For Na2S (antifluorite), the question is which share of Na replaced by K gives a volume per atom of 22.99 Å³ within 0.50 Å³. It is answered with PBEsol calculations, run in VASP. The choice is limited to 0, 37.5, 62.5, 87.5 and 100 %, since these are the only settings at which runs can be made.

The result of the first run, at 100 %, is 33.00 Å³. The search began at the edge of the available settings, where the result came out too high. This leaves one direction open, and the run with 62.5 % gives 29.46 Å³.

The value moved toward the target without reaching it. Going further, to 37.5 %, gives 26.89 Å³. The result approached the target but fell short, so the search continues at 0 %, which gives 22.86 Å³. The target, 22.99 Å³, is reached within the tolerance, so the search ends.